At what biaxial strain in the (0001) plane does the mean nearest-neighbour distance of MgSiN2 (P3m1) reach 1.7968 Å, within 0.0005 Å? We answer this with calculations using PBE in Quantum ESPRESSO. Only the following settings are available for runs: 0, +0.5, +1 and +1.5 %.

The first run, at 0 %, gives 1.7935 Å. Because stretching a crystal usually moves its atoms apart, a result that is too low points toward +1 %. Running at +1 %, we obtain 1.8005 Å. If the value changes linearly, the target lies at about +0.47 %. So we take +0.5 %, the nearest setting, and find 1.7970 Å. Since this is within the tolerance, the search is finished after three runs.